Searching among crystals of space group Cc for a chosen band gap

The task is to find, among 10 crystals of space group Cc, a crystal with a band gap of 2.1 eV, within 0.1 eV. We calculate the band gap for one candidate after another, with PBE in CP2K 2026.2. For reference, we list the mean nearest-neighbour distance of each candidate. These values come from earlier calculations.

```
candidate,mean nearest-neighbour distance (Å)
GaIn2Sb3,2.759
ScBS2O,1.712
BiPO5,1.626
Au2SnS3,2.366
Zn4SnS6,2.386
SbPO5,1.685
AsPO5,1.597
Ga2SeS2,2.352
Au2PbS3,2.395
AlAgSeS,2.387
```

For crystals of space group Cc, earlier results suggest a simple trend: the mean nearest-neighbour distance and the band gap tend to move in opposite directions, so a larger mean nearest-neighbour distance mostly means a smaller band gap. We let this trend guide the search.

The calculation for Au2PbS3 comes first and gives 0.4 eV. This is too low, so we turn to a crystal with a smaller mean nearest-neighbour distance: AsPO5, whose mean nearest-neighbour distance is 1.597 Å. It gives 2.6 eV. The last two results give a linear estimate. The target should lie at a mean nearest-neighbour distance of about 1.778 Å. Among those left, ScBS2O is closest at 1.712 Å. It yields 2.1 eV. That matches the target of 2.1 eV, so this is the crystal we wanted, and the search is complete after three runs.